Finding a crystal with a set substitution energy among point defects in crystals that contain copper

Using PET-OMAD-S in UPET, calculate the substitution energy of 16 point defects in crystals that contain copper one by one until one comes to −0.64 eV within 0.08 eV. Earlier calculations already give the change in volume per atom of every candidate. Listed below.

```
candidate    crystal structure                      defect  change in volume (%)
ZnCu2GeTe4                 I-4  In-doped, cell of 32 atoms                   2.0
ScInCu2O4                P-3m1  Zr-doped, cell of 32 atoms                   0.9
Al4CuPt                   I422  In-doped, cell of 24 atoms                   1.8
Cu3Ge                    P-6m2  In-doped, cell of 36 atoms                   1.4
Cu2HgSnS4                I-42m  Ag-doped, cell of 32 atoms                  −0.9
Al3Cu2                   P-3m1  Ge-doped, cell of 30 atoms                   0.8
TiAlCu2                Heusler  Si-doped, cell of 32 atoms                  −0.6
GaInCuAgSe4                I-4  Tl-doped, cell of 32 atoms                   0.5
InCoCuSb                Pmn2_1  Hg-doped, cell of 32 atoms                   0.0
In4CuAg                   I422  Pt-doped, cell of 24 atoms                  −1.2
ZnCu2SiTe4               I-42m  Ag-doped, cell of 32 atoms                   0.5
InCuSe2                  P-4m2  Pb-doped, cell of 32 atoms                   1.5
GaCuSn2O6                   R3  Pb-doped, cell of 40 atoms                   3.8
Al3Cu2Ir                  Cmmm  Ge-doped, cell of 24 atoms                   0.6
Cu3AsS4                  I-42m   P-doped, cell of 32 atoms                  −1.5
ZnCu                 CsCl type  Li-doped, cell of 32 atoms                  −0.3
```

For point defects in crystals that contain copper, a larger change in volume per atom has mostly gone with a higher substitution energy in earlier results. This guides the choice here.

Started with In-doped ZnCu2GeTe4. Its substitution energy comes out at 0.40 eV. Going to a smaller change in volume per atom because the value is too high: Tl-doped GaInCuAgSe4, change in volume per atom 0.5 %, result 0.82 eV. Against the rule of thumb, Tl-doped GaInCuAgSe4 ends up further from the target. Evidently the change in volume per atom alone does not decide it. Continuing the search. Since the last result is too high, tried P-doped Cu3AsS4 (a smaller change in volume per atom, −1.5 %) and got −0.63 eV. This crystal meets the target of −0.64 eV. Search ended after three runs.